For NaHSeO4 (P2_1/c), the strain along [001] under uniaxial stress that gives a volume per atom of 12.971 Å³, within 0.010 Å³, is sought here with SevenNet-0+D3(BJ) in SevenNet 0.13.0. Calculations can be carried out only at the following settings: -1.2, 0, +1.2 and +2.4 %.

The search starts at 0 %, which gives 13.038 Å³. Physically, stretching a crystal usually gives it more volume. The value so far being too high, the next run uses -1.2 % and produces 12.970 Å³.

This meets the target of 12.971 Å³ within the tolerance, and no further runs are needed after two runs. By interpolation, the setting for exactly 12.971 Å³ is about -1.18 %.